## A screen of crystals that contain gold for a chosen Grüneisen parameter

To find a crystal with a Grüneisen parameter of 2.768 (tolerance 0.060) among 13 crystals that contain gold, we calculated candidates individually with PET-OMAD-S in UPET 0.3.1.

As a starting point, the following table gives the bulk modulus of each candidate from earlier calculations.

| candidate | bulk modulus (GPa) |
|---|---|
| Ag3Au (Cu3Au type) | 122.8 |
| Al2CuAu (P2/m) | 120.3 |
| AuSb2 (Pa-3) | 81.6 |
| KAu3Se2 (P-3m1) | 15.0 |
| CaAuAs (half-Heusler) | 67.6 |
| Al3GaAu2 (Pn-3m) | 97.3 |
| CuAu3 (Cu3Au type) | 156.4 |
| YAuPb (half-Heusler) | 74.9 |
| AgAu3 (Cu3Au type) | 145.2 |
| InAg2Au (P-3m1) | 103.5 |
| Li2GaAu (F-43m) | 67.4 |
| AuPd (P4/mmm) | 177.3 |
| InAu2 (I4/mmm) | 104.5 |

The choice of the next candidate was based on earlier results for crystals that contain gold, in which a higher bulk modulus mostly accompanies a larger Grüneisen parameter.

For CuAu3, the first candidate, the calculated Grüneisen parameter is 3.082.

With the value above the target, we turned to AgAu3, whose bulk modulus is lower at 145.2 GPa, giving 2.891.

From the last two results, a straight line meets the target at a bulk modulus of roughly 138.0 GPa. Among those left, Ag3Au is nearest with 122.8 GPa, and its result is 2.353.

With the results in hand and the search rule applied, the wanted crystal is expected to have a bulk modulus between 122.8 GPa and 145.2 GPa. Among the candidates not yet tried, none lies in that range, and the search therefore ends here. The closest value was found for AgAu3, namely 2.891.